The density of crystals of three elements: looking for a match

Among 10 crystals of three elements, the search is for a crystal with a density of 3.88 g/cm³, allowing 0.20 g/cm³. Each candidate's density is computed in turn with PET-MAD-S 1.6+D3(BJ) in UPET 0.3.1.

The table below gives the known mean atomic mass of every candidate.

| candidate | mean atomic mass (u) |
|---|---|
| TaNO (C2/m) | 70 |
| In4SbP3 (Amm2) | 84 |
| Al2GaF9 (P4/mmm) | 25 |
| AlGa2Sb3 (Cm) | 89 |
| In2SeS (P-3m1) | 85 |
| TaNbO5 (Pmm2) | 51 |
| NaAuSe (P4/nmm) | 100 |
| Ag3BrCl2 (Immm) | 79 |
| KYS2 (R-3m) | 48 |
| Ca2SnO4 (Pbam) | 38 |

The choice of candidates is guided by a trend seen in earlier results for crystals of three elements, in which a higher mean atomic mass is mostly accompanied by a higher density.

For TaNbO5, the first crystal examined, the result is 6.08 g/cm³. The last result lies above the target, which points to a crystal with a lower mean atomic mass. Al2GaF9, at 25 u, produces 3.35 g/cm³. The target should lie near a mean atomic mass of 30 u, by a straight line through the last two results. Ca2SnO4 has 38 u, the nearest value left. The calculation gives 4.84 g/cm³. The search ends without a candidate to propose. Its guiding rule and the values computed so far narrow the mean atomic mass of the desired crystal to the range from 25 u to 38 u, and no candidate left untried falls inside it. Of the crystals examined, Al2GaF9 came closest, at 3.35 g/cm³.